The density of GaInSbP (Pmm2) is to be brought to 5.167 g/cm³ (tolerance 0.008 g/cm³) by varying the biaxial strain in the (001) plane. Each run uses PBEsol in VASP 6.6.1. The calculations can be done at -1, 0, +1 and +2 % and at no other settings.

Initial setting 0 %. Result: 5.217 g/cm³.

So far the value is too high. The next run uses +1 %, chosen because stretching a crystal usually lowers its density. It gives 5.165 g/cm³. The target was 5.167 g/cm³, and this result is within tolerance. Done.